For CaAl2 (cubic Laves), we search for the pressure that brings the mean nearest-neighbour distance to 2.9744 Å, allowing a deviation of 0.0010 Å. All runs use LAK in VASP. Only the following settings are available for runs: 0, 0.5, 1 and 2 GPa.

Starting at 0 GPa, we find 2.9808 Å. Here pressure usually brings the atoms closer together. With the value so far too high, that places the next run at 1 GPa, and the result there is 2.9678 Å.

A straight line through the last two runs reaches the target at about 0.49 GPa. The nearest available setting is 0.5 GPa, which gives 2.9741 Å. The value falls within the tolerance, so no further runs are needed. In all, the search took three runs.